### Which of the crystals of two elements has the minimum direct gap we want?

There are 16 crystals of two elements to choose from, and the target is a minimum direct gap of 2.172 eV, within 0.200 eV. Each candidate gets its own HSE06 calculation in the unnamed plane-wave code. The atoms sit where a prior relaxation with r2SCAN placed them.

Already on hand for all candidates is the mean atomic mass, given below.

<table>
<tr><th>candidate</th><th>structure</th><th>mean atomic mass (u)</th></tr>
<tr><td>Si4Ge</td><td>C2/m</td><td>37.0</td></tr>
<tr><td>CaF2</td><td>fluorite</td><td>26.0</td></tr>
<tr><td>Sc2O3</td><td>R-3</td><td>27.6</td></tr>
<tr><td>Si4Sn</td><td>C2/m</td><td>46.2</td></tr>
<tr><td>In2O3</td><td>Ia-3</td><td>55.5</td></tr>
<tr><td>Y2O3</td><td>R3m</td><td>45.2</td></tr>
<tr><td>BaO</td><td>rock salt</td><td>76.7</td></tr>
<tr><td>HfS2</td><td>Pca2_1</td><td>80.9</td></tr>
<tr><td>Sc2O3</td><td>Pna2_1</td><td>27.6</td></tr>
<tr><td>Y2Se3</td><td>Immm</td><td>82.9</td></tr>
<tr><td>ZnTe</td><td>R3m</td><td>96.5</td></tr>
<tr><td>AlP</td><td>wurtzite</td><td>29.0</td></tr>
<tr><td>AlN</td><td>wurtzite</td><td>20.5</td></tr>
<tr><td>TiO2</td><td>Pbcn</td><td>26.6</td></tr>
<tr><td>InTe</td><td>I4/mcm</td><td>121.2</td></tr>
<tr><td>LaAs2</td><td>P2_1/c</td><td>96.3</td></tr>
</table>

Previous results offer a hint for crystals of two elements: where the mean atomic mass is higher, the minimum direct gap is mostly smaller.

To begin, Sc2O3 (R-3) is calculated. Its minimum direct gap is 5.978 eV. Above the target, then. Next in line is BaO, chosen for its higher mean atomic mass of 76.7 u, and it gives 3.322 eV. By a linear estimate from the last two results, the target lies near a mean atomic mass of 98.0 u. The closest remaining candidate is ZnTe, at 96.5 u, which yields 2.270 eV. That meets the target: ZnTe gives 2.270 eV, after three runs in all.